**Looking among crystals that contain carbon for one with the wanted mean nearest-neighbour distance**

Using PBE in VASP, the mean nearest-neighbour distance of 12 crystals that contain carbon is calculated one at a time until one comes to 2.163 Å, within 0.020 Å.

Here are the candidates with their mean atomic masses, which are known in advance:

| candidate | mean atomic mass (u) |
|---|---|
| TaVC2 (P-6) | 64 |
| VSi4C5 (R3m) | 22 |
| Gd3AlC (Pm-3m) | 102 |
| TiTa3Cr2C6 (P3) | 64 |
| ZrSi7C8 (P3m1) | 24 |
| Si5C3 (Pm) | 22 |
| Ti2Ta2VC5 (R-3m) | 57 |
| Hf2PC (R-3m) | 100 |
| Al3B5C (Amm2) | 16 |
| Zr3Hf2CN4 (I4mm) | 70 |
| Fe4C (P-43m) | 47 |
| TiMoC2 (R-3m) | 42 |

The choice was guided by earlier results for crystals that contain carbon, where those with a higher mean atomic mass mostly had a larger mean nearest-neighbour distance.

First came Al3B5C. Its mean nearest-neighbour distance came out at 1.914 Å.

The value is too low, so the next choice was TiMoC2, whose mean atomic mass is higher at 42 u. It came out at 2.166 Å.

Since that is close enough to 2.163 Å, this crystal is the one the search was meant to find, and the search ends after two runs.